**Identification of a crystal with a given Debye temperature from among crystals of space group R3c that contain oxygen**

Among 13 crystals of space group R3c that contain oxygen, one is sought whose Debye temperature equals 547.6 K within 10.0 K. The candidates are calculated one after the other with SevenNet-0 in SevenNet 0.13.0. The volume per atom of each candidate is known from earlier calculations and is listed below.

```
candidate  volume per atom (Å³)
AlInO3                    10.56
YCrO3                     11.59
GaInO3                    11.52
ZnSnO3                    11.75
ZrFeO3                    12.33
HfZnO3                    11.83
VIrO3                     10.77
ZrZnO3                    12.14
Ag3AsO3                   14.53
CrFeO3                    10.42
ZnSiO3                     8.71
ScFeO3                    11.26
YGaO3                     11.73
```

The choice is guided by earlier results for crystals of space group R3c that contain oxygen: where the volume per atom is larger, the Debye temperature mostly takes a smaller value. For ZnSnO3, the first candidate, the calculation gives 462.2 K. Since the value is too low, a candidate with a smaller volume per atom is chosen, namely VIrO3 (10.77 Å³). The calculation gives 340.4 K. The result for VIrO3 moved away from the target, contrary to the rule of thumb. The volume per atom is therefore not all that determines the result. The search continues. Since the value is too low, a candidate with a smaller volume per atom is chosen, namely CrFeO3 (10.42 Å³). The calculation gives 552.3 K. This lies within the tolerance, and the crystal is accordingly the one sought.